## Matching a wanted Debye temperature within crystals of space group P-3m1

Target: Debye temperature of 558.3 K ± 20.0 K among 12 crystals of space group P-3m1. Candidates are calculated one by one with MACE-MPA-0 in MACE. The candidates and their mean nearest-neighbour distances, as found in earlier calculations, are as follows.

| candidate | mean nearest-neighbour distance (Å) |
|---|---|
| Sc2GaN3 | 2.20 |
| ScGa2InO6 | 2.00 |
| K3I2Cl | 3.41 |
| Nb2VCN2 | 2.16 |
| AlIn2N3 | 2.24 |
| NiRuBi2 | 2.74 |
| TiNb2CN2 | 2.16 |
| VMnAs2 | 2.50 |
| ZrHfTaN3 | 2.24 |
| NiAuBi2 | 2.76 |
| Ni4Bi3Sb | 2.66 |
| Ba3Nb2SnO9 | 2.21 |

Among crystals of space group P-3m1, a larger mean nearest-neighbour distance has mostly gone with a lower Debye temperature in earlier results. The search uses this to pick candidates. Run 1, Nb2VCN2: 645.4 K. To bring the value down, AlIn2N3 is chosen for its larger mean nearest-neighbour distance (2.24 Å). Result: 552.8 K. This crystal is the one that was looked for, and the search ends.